Target: a mean nearest-neighbour distance of 2.545 Å for Hg2SeS (P3m1), within 0.002 Å. Calculations with PBEsol in the unnamed code search over biaxial strain in the (0001) plane. Only the settings -3.6, -2.4, -1.2 and 0 % are available for runs.

The search starts at 0 % and gets 2.583 Å.

The current value is too high. As stretching a crystal usually moves its atoms apart, the search steps to -1.2 % and obtains 2.572 Å.

A linear estimate from the last two runs puts the target near -4.1 %. The closest setting, -3.6 %, yields 2.545 Å.

The run at -3.6 % lands within tolerance: 2.545 Å. Total: three runs.